The task is to pick out, from 14 crystals that contain palladium, one that has a mean nearest-neighbour distance of 1.990 Å within 0.020 Å. We calculate the mean nearest-neighbour distance for a single candidate at a time with PBE, run in GPAW 26.7.0.

To guide the search, we use the mean atomic mass, which is already known for every candidate and is listed in the following table.

| candidate | mean atomic mass (u) |
|---|---|
| InAgPdRe (F-43m) | 128.83 |
| In4CuPd (I422) | 104.87 |
| Li2PdI6 (I4/mmm) | 97.97 |
| Ti2PdPtSiGe (P-4m2) | 82.99 |
| Au2PdSn (F-43m) | 154.77 |
| Cs2PdI6 (I4/mmm) | 125.96 |
| NiPd (CsCl type) | 82.56 |
| PdPt2Se3 (Cmc2_1) | 122.25 |
| CuPdIr4 (P4/mmm) | 156.47 |
| ZnAl2Pd (Heusler) | 56.44 |
| InAuPd3Sn (P3m1) | 124.96 |
| FePdB2 (Amm2) | 45.97 |
| In3Pd3Sn2 (R3m) | 112.64 |
| Cu2Pd5 (C2/m) | 94.17 |

Earlier results for crystals that contain palladium show that those with a higher mean atomic mass mostly have a larger mean nearest-neighbour distance as well, and we can use this to guide our choice. For NiPd, the first candidate, the result is 2.586 Å. To bring the value down toward the target, we pick a crystal with a lower mean atomic mass, namely FePdB2 with 45.97 u. It yields 1.996 Å. With this result we have found the crystal we were after, and no further calculations are needed. In total, the search for 1.990 Å took two runs.